Tuning Ga3PN2 (P3m1) to a wanted volume per atom by varying the biaxial strain in the (0001) plane

We want the biaxial strain in the (0001) plane at which Ga3PN2 (P3m1) has a volume per atom of 14.418 Å³, give or take 0.040 Å³. The runs below use PBE in SIESTA 5.4.2. Only the following settings are available for the runs: -3, -2, -1 and 0 %.

The first run, at 0 %, gives 14.719 Å³. At this point the result is too high. The physics helps here: stretching a crystal usually gives it more volume. So -2 % is the sensible next step, and it returns 14.276 Å³. From the last two results, a straight line hits the target at roughly -1.4 %. The nearest setting, -1 %, gives 14.495 Å³. No setting hits the target. The neighbouring settings -2 % and -1 % give results on either side of 14.418 Å³, but neither is within the tolerance. The closer one is -1 %, with 14.495 Å³. A straight line between the two results reaches 14.418 Å³ at about -1.4 %.